**Finding a crystal with the wanted mean nearest-neighbour distance among crystals of space group P6_3mc that contain iodine**

Among 10 crystals of space group P6_3mc that contain iodine, we look for one with a mean nearest-neighbour distance of 2.55 Å, to within 0.02 Å. Each candidate is calculated in turn, with PBE+D3(BJ) in VASP 6.6.1.

The table below gives the mean atomic mass of each candidate, which is known beforehand.

<table>
<tr><th>candidate</th><th>mean atomic mass (u)</th></tr>
<tr><td>PbI2</td><td>153.7</td></tr>
<tr><td>In2SbI</td><td>119.6</td></tr>
<tr><td>WPI</td><td>113.9</td></tr>
<tr><td>Hg3AsSe4I</td><td>124.4</td></tr>
<tr><td>MgI2</td><td>92.7</td></tr>
<tr><td>CaI2</td><td>98.0</td></tr>
<tr><td>CdI2</td><td>122.1</td></tr>
<tr><td>BiTeI</td><td>154.5</td></tr>
<tr><td>AgI</td><td>117.4</td></tr>
<tr><td>MoPI</td><td>84.6</td></tr>
</table>

The choice is guided by earlier results for crystals of space group P6_3mc that contain iodine, in which those with a higher mean atomic mass mostly have a larger mean nearest-neighbour distance.

Our first calculation, for CaI2, gives 3.12 Å.

The value is too high. Going to a lower mean atomic mass, the next candidate is MoPI at 84.6 u, giving 2.55 Å.

This crystal meets the target, and we stop after two runs.